## Adjusting share of Mg replaced by Cd to reach a target band gap in MgCN2 (R-3m)

The aim is to find the share of Mg replaced by Cd at which the band gap of MgCN2 (R-3m) reaches 3.80 eV, within 0.06 eV, using HSE06 calculations in VASP 6.6.1. All structures come from an earlier relaxation with PBEsol. The available settings are 0, 33.3, 66.7 and 100 %, and runs at settings in between are not possible.

Starting at 0 %, the calculation gives 5.00 eV. Starting from an end setting gave a result that is too high. The search therefore proceeds in the one direction left open, to 33.3 %, where the result is 4.23 eV. Next, 66.7 % is chosen as the setting nearest to 52 %, where a straight line through the last two runs meets the target. It gives 3.78 eV. Here the result falls within the tolerance around the target 3.80 eV, and the search ends.